There are 15 crystals that contain tin to choose from, and the one wanted has a band gap of 1.59 eV, to within 0.10 eV. Its band gap is found by calculations with PBEsol in VASP, done for one candidate after another. For the relaxation of the crystal structures, LDA was used, a different method from the one behind these values.

The following table gives the mean atomic mass of all candidates, which is known beforehand.

```
candidate    structure  mean atomic mass (u)
Mg2Ti3SnO10         Cm                    29
Ge3Sn              R3m                    84
SiSn3C4          P-43m                    54
Mg2TiSn3O10         Cm                    38
Ba3Sn2        P4_32_12                   130
NiAuSn8           C222                   121
K2WSnF12          Cmmm                    38
V2GeSnC2          P3m1                    53
Hf2GeSnC2         P3m1                    95
AgAuSn8           C222                   125
Ge3SnO8           C2/m                    39
SrCaSn2O6        I-42m                    46
SiGe2SnO8         C2/m                    35
GeSn         NiAs type                    96
BaSrTiSnO6       F-43m                    49
```

For crystals that contain tin, previous calculations suggest that a higher mean atomic mass usually goes together with a smaller value of the band gap. The search made use of this trend. For the first candidate, Mg2Ti3SnO10, the calculated band gap is 2.96 eV. The result lies above the target, so SiSn3C4 is tried next, as its mean atomic mass is higher (54 u). It gives 1.65 eV. With this value inside the tolerance, this crystal is the one that was looked for.